Pressure required for a target lattice parameter c in SrBi (Cmcm)

For SrBi (Cmcm), the pressure that gives a lattice parameter c of 4.646 Å within 0.010 Å is determined with PET-OMAD-S, using UPET. Runs are restricted to 0, 1.5, 3 and 6 GPa.

The first run, at 0 GPa, gives 4.730 Å. The value obtained so far is too high. Since pressure usually shortens the lattice parameters, 1.5 GPa was run next, and 4.649 Å was obtained. The target of 4.646 Å is thereby met within the tolerance. No further runs are needed.